## Finding the biaxial strain in the (10-10) plane that gives WMoN2 (P-3m1) its wanted volume per atom

This search asks at which biaxial strain in the (10-10) plane WMoN2 (P-3m1) reaches a volume per atom of 9.775 Å³, within 0.020 Å³. VASP with PBEsol supplies the values. The available runs use -1, 0, +1 and +2 %, and nothing lies in between.

We start at 0 % and obtain 9.889 Å³. So far the value is too high. We know that stretching a crystal usually gives it more volume. This points to -1 % as the next setting, and it yields 9.774 Å³.

The search ends here, since the result matches 9.775 Å³ within the tolerance. Exactly 9.775 Å³ would correspond to about -0.99 %, interpolating between the runs.